The search covers 16 crystals of space group R3m, with a target volume per atom of 10.151 Å³ and a tolerance of 0.700 Å³. The volume per atom of one candidate at a time is calculated with PET-OMat-S in UPET 0.3.1. Known values of mean atomic mass for all candidates are given below.

```
candidate	mean atomic mass (u)
CuBS2	35
Si3Ge3SnC	54
Cd4Se3S	90
Mg3ScGaO6	26
HfVN2	64
Cd5TeSeS3	86
Sc2Ni2SnSe	67
Mg3Cd2TeS4	55
MgMnAs2	57
HfTaCN	96
Sc3AlInN5	35
Pb5Te2Se2S	148
HfTi4CN4	44
CaMgSO	28
Nb2AlC	56
VCrCd2Pt2	120
```

The choice of candidates follows a trend seen in earlier results for crystals of space group R3m, where a higher mean atomic mass mostly goes with a larger volume per atom.

Candidate 1 is Pb5Te2Se2S, and the result is 31.462 Å³.

This is above the target, so the next candidate has a lower mean atomic mass: HfTi4CN4, with a mean atomic mass of 44 u. It gives 10.191 Å³.

The search ends here, since this crystal meets the target within the tolerance.